## Search over strain along [010] under uniaxial stress for a target volume per atom of Sb2Se3 (Pnma)

For Sb2Se3 (Pnma), the strain along [010] under uniaxial stress is varied until the volume per atom is within 0.01 Å³ of 26.37 Å³. All runs use PBE+D3(BJ) in VASP. No runs are provided outside the set -3, -2, -1 and 0 %.

A first calculation at -2 % gives 26.18 Å³. -1 % is chosen next. The value so far is too low, and stretching a crystal usually gives it more volume. The run with -1 % gives 26.28 Å³.

A linear estimate based on the last two runs gives -0.1 %. The closest available setting is 0 %. It yields 26.37 Å³. With 26.37 Å³ at 0 %, the target of 26.37 Å³ is met after three runs.